At which strain along [100] under uniaxial stress does the volume per atom of NbWMo2Ge8 (Pmmm) reach 15.98 Å³, within 0.01 Å³? MACE-MPA-0 calculations in MACE answer this. Calculations are available only at the following settings: -1, 0, +1 and +2 %.

At 0 %, the first run yields 15.81 Å³. The result is too low, and because stretching a crystal usually gives it more volume, the next setting is +1 %. It yields 15.89 Å³. A straight line through the last two runs reaches the target at about +2.1 %. The nearest available setting, +2 %, gives 15.97 Å³. This meets the target of 15.98 Å³: +2 % gives 15.97 Å³, after three runs.